At which biaxial strain in the (0001) plane does the strain normal to the plane of In2CuGeO6 (P-6m2) reach 2.1 %, within 0.4 %? Calculations with CHGNet 0.3.0 in the chgnet package answer this. Only the settings -2.4, -1.2, +1.2 and +2.4 % are available for a run, and the search stays within them.

At -2.4 %, the first calculation yields 4.4 %.

At this point the value is too high. The next run uses -1.2 %, because a crystal that is stretched in a plane usually gets thinner across it, and it gives 2.3 %. The search ends here, since the result matches 2.1 % within the tolerance.